The aim is to find the share of Cd replaced by Zn that gives Cd4TeSe2S (Pmm2) a lattice parameter b of 8.162 Å, within 0.020 Å. This is worked out with a series of calculations using PET-MAD-S 1.6 in UPET. Only 0, 25, 50, 75 and 100 % are available as settings for the runs.

To begin with, a run at 0 % gives 8.754 Å. The opening run sat at one end of the range of settings, and its value was too high. With only one direction left to explore, we move to 50 %, which produces 8.352 Å. The linear estimate from the last two runs is about 74 %. The nearest setting to that is 75 %, and the run there gives 8.211 Å. The result moved toward the target without reaching it. A run further on, at 100 %, gives 8.091 Å. No setting hits the target. The target of 8.162 Å lies between the results for 75 % and 100 %, two neighbouring settings, yet neither comes within the tolerance. The closest is 75 %, at 8.211 Å. A straight line between the two results would reach the target at about 85 %.